Among 15 crystals that contain gallium, we look for one with a minimum direct gap of 1.382 eV within 0.100 eV, calculating candidates one at a time with PBE in GPAW with local orbitals. Prior to these calculations, the structures were relaxed with PBEsol.

The mean atomic mass of each candidate is already known:

```
candidate    structure  mean atomic mass (u)
Ga3SbAs2          Imm2                  80.1
GaAlN2            P3m1                  31.2
Ga4AsP3          P-4m2                  55.8
AlGaO3            C2/m                  28.9
AlGaO3             R3c                  28.9
Ga2In2AsP3          Pm                  67.1
AlGa2As3          Imm2                  65.2
AlGa3SbP3          R3m                  56.4
GaBP2            P-4m2                  35.6
Ga2O3             R-3c                  37.5
Ga2AsP          Pmn2_1                  61.3
Ga2O3             Cmcm                  37.5
GaInS3             R32                  56.1
GaInN2            P3m1                  53.1
Al2Ga2SbAs3       Fmm2                  67.5
```

Previous results for crystals that contain gallium link a higher mean atomic mass mostly to a smaller minimum direct gap, and the choice is based on this.

The search begins with GaInS3, with a minimum direct gap of 0.636 eV. Since the result is too low, we turn to a lower mean atomic mass and take GaInN2 (53.1 u). It gives 0.367 eV. Contrary to the rule of thumb, the result moved away from the target with GaInN2. Factors other than the mean atomic mass play a role, and we go on. Since the result is too low, we turn to a lower mean atomic mass and take Ga2O3 (Cmcm) (37.5 u). It gives 1.448 eV. The search therefore ends here, with this crystal as the one sought.